Which biaxial strain in the (0001) plane brings the density of WMoTe2SeS (P3m1) to 8.004 g/cm³, within 0.009 g/cm³? Calculations with rev-vdW-DF2 in VASP can answer this. The available settings are limited to 0, +0.5, +1 and +1.5 %, so the answer has to be taken from among these.

At +1.5 %, the calculation gives 7.944 g/cm³. Because stretching a crystal usually lowers its density, and the current value is too low, the appropriate next step is +0.5 %. The run there gives 8.067 g/cm³. Linearly, the target would be reached at about +1.01 %. The nearest setting available is +1 %, and it yields 8.005 g/cm³. This meets the target within the tolerance. The search is complete after three runs.